## Finding the biaxial strain in the (010) plane at which AlGaIn2As4 (Pm) reaches a chosen volume per atom

The task is to find the biaxial strain in the (010) plane at which AlGaIn2As4 (Pm) has a volume per atom of 26.776 Å³, allowing a deviation of 0.040 Å³. To do so, we perform calculations with PET-OMat-S in UPET. It should be kept in mind that runs are possible at 0, +0.75, +1.5 and +2.25 % and at no other settings.

To begin with, we try 0 %, and the result is 26.496 Å³. The current value is too low. From physics we expect the following: stretching a crystal usually gives it more volume. Following this, we continue with +0.75 % and obtain 26.778 Å³. This is within the tolerance of the target, so the search ends here after two runs. Interpolating between the calculated points, we expect exactly 26.776 Å³ at about +0.745 %.